**Screening films with (11-20) faces for a target electron affinity**

The task was to identify which of 8 films with (11-20) faces has an electron affinity of 4.441 eV within 0.070 eV. The electron affinity was computed successively for individual candidates with PBEsol in GPAW 26.7.0.

The following table gives the mean nearest-neighbour distance of the candidates, taken from earlier calculations.

```
candidate          crystal structure                   film  mean nearest-neighbour distance (Å)
GaInAs2(11-20)                   R3m                  4.2 Å                                 2.46
Pb2TeS(11-20)                   R-3m                  4.4 Å                                 2.77
GaCuSeS(11-20)                  P3m1                  5.8 Å                                 2.31
CaBe2As2(11-20)                P-3m1                  3.9 Å                                 2.35
Si2GeC(11-20)                   P3m1                  3.5 Å                                 1.92
KNaI2(11-20)                    R-3m                  9.4 Å                                 3.18
Cd2SnTeSe2(11-20)               P3m1                  4.2 Å                                 2.63
Mg2TeS(11-20)                      –  9 Å, S at the surface                                 2.49
```

For films with (11-20) faces, earlier results indicate that the electron affinity is mostly smaller where the mean nearest-neighbour distance is larger. The search made use of this relation.

For CaBe2As2(11-20), the first candidate, the calculation yields 2.644 eV. The value lies below the target. The next candidate, Si2GeC(11-20), has a smaller mean nearest-neighbour distance of 1.92 Å and gives 4.474 eV. With the tolerance met, this crystal is identified as the one sought.